# Screening films that contain oxygen for a target ionisation energy

The search covers 12 films that contain oxygen, with the goal of an ionisation energy of 5.23 eV within 0.10 eV. One candidate at a time is calculated with LDA, run in the unnamed plane-wave code. The table below gives the band gap of each candidate, taken from earlier calculations.

| candidate | crystal structure | film | band gap (eV) |
|---|---|---|---|
| ScInO3(11-20) | R-3 | 10.7 Å | 2.367 |
| SiGeN2O(100) | P2_1 | 4.8 Å | 2.831 |
| YBiTeO2(100) | I4mm | 7.8 Å | 1.219 |
| MgCd3O4(10-10) | – | 12 Å, Mg at the surface | 0.551 |
| NaNbO3(11-20) | R3c | 8.1 Å | 2.870 |
| LiNbO2(11-20) | P6_3/mmc | 7.2 Å | 0.295 |
| Bi2SeO2(100) | I4/mmm | 3.9 Å | 1.480 |
| CaMoO4(001) | I4_1/a | 5.5 Å | 3.675 |
| Sr2HfSnO6(100) | I4/m | 11.3 Å | 2.827 |
| La3LuO6(010) | Cm | 3.8 Å | 2.727 |
| Ag2O(111) | Pn-3m | 10.7 Å | 0.441 |
| MgV2O6(110) | C2/m | 6.4 Å | 2.641 |

Earlier results for films that contain oxygen show that those with a larger band gap mostly have a higher ionisation energy. This trend guides the choice of the next candidate. The first calculation, for MgCd3O4(10-10), yields an ionisation energy of 5.47 eV. To bring the value down toward the target, we move to a smaller band gap with Ag2O(111), whose band gap is 0.441 eV. Its result is 5.27 eV. This crystal is therefore the one that was looked for, and the search ends here.